InN (wurtzite): the share of In replaced by Al needed for a target density

This search finds the share of In replaced by Al that gives InN (wurtzite) a density of 7.04 g/cm³, within 0.20 g/cm³. Each run is a PBEsol calculation in GPAW. No setting other than 0, 25, 50, 75 and 100 % can be run.

At 25 %, the first run yields 6.30 g/cm³. Below the target, and with one run the way to go is unclear. The run at 75 % gives 4.48 g/cm³. By a linear estimate the target lies at about 5 %. The run at 0 %, the nearest setting, gives 6.94 g/cm³. That result meets the target of 7.04 g/cm³ within the tolerance. The search stops after three runs.

The complete list of runs, in the sequence they were carried out, is given here.

| share replaced (%) | density (g/cm³) |
|---|---|
| 25 | 6.30 |
| 75 | 4.48 |
| 0 | 6.94 |